## Target minimum direct gap of TiMnO3 (R3c): search over biaxial strain in the (0001) plane

At which biaxial strain in the (0001) plane does the minimum direct gap of TiMnO3 (R3c) reach 1.65 eV, within 0.02 eV? This is determined by calculations with mBJ in VASP. All calculations were performed on structures previously relaxed with r2SCAN. No settings other than -3, -1.5, 0, +1.5 and +3 % were considered in the calculations.

The search is started at 0 %, where 1.77 eV is obtained.

This is too high, and the direction cannot be told from one run, so a second run is made at -1.5 %, giving 1.65 eV. The target 1.65 eV is thereby reached within the tolerance, and no further runs were made.